The aim is the pressure that brings the density of SnO2 (Pa-3) to 7.555 g/cm³, within 0.010 g/cm³. Calculations with MACE-MPA-0 in MACE answer this. Runs exist for 0, 2, 4, 6 and 8 GPa and for no other setting.

At 0 GPa, the first run yields 7.294 g/cm³.
4 GPa is chosen next because the value is too low and pressure raises the density. It gives 7.431 g/cm³.
A linear estimate from the last two runs puts the target at about 7.6 GPa. The nearest setting available is 8 GPa, which gives 7.556 g/cm³.
This lies within tolerance, so the search stops after three runs.